The density of crystals of three elements: a search for a set value

Which of 12 crystals of three elements has a density of 11.32 g/cm³, within 0.30 g/cm³? We calculate the density for one candidate at a time, with MACE-MPA-0 in MACE 0.3.16. The known values of the mean atomic mass are these:

\begin{tabular}{lrr}
\hline
candidate & structure & mean atomic mass (u) \\
\hline
Rb6Br5Cl & C2/m & 79 \\
CoPtW6 & P4/mmm & 170 \\
MnFeNi2 & C2/m & 57 \\
ZrNbC2 & Pmmn & 52 \\
Al6C3O2 & R-3m & 21 \\
CrRe2O9 & P4/mmm & 47 \\
Nb2AsP & Pmn2\_1 & 73 \\
LiPd2Sb & Heusler & 85 \\
Ca2GeO4 & I4/mmm & 31 \\
Ca5CdO6 & Cm & 34 \\
AlCuO2 & P6\_3/mmc & 31 \\
ZrTiO4 & Pmn2\_1 & 34 \\
\hline
\end{tabular}

Earlier results for crystals of three elements show a pattern. Those with a higher mean atomic mass mostly have a higher density. We use this to choose the next candidate.

We begin with ZrTiO4 and obtain 2.88 g/cm³.

This is too low. So we pick a crystal with a higher mean atomic mass: LiPd2Sb, with 85 u. It gives 8.77 g/cm³.

The result is too low. A crystal with a higher mean atomic mass should help. We choose CoPtW6, at 170 u, and get 18.61 g/cm³.

This search finds no crystal. The results so far suggest a mean atomic mass between 85 u and 170 u. The rule of the search suggests the same. But no candidate left to try lies in that range. Of all results, LiPd2Sb came closest, at 8.77 g/cm³.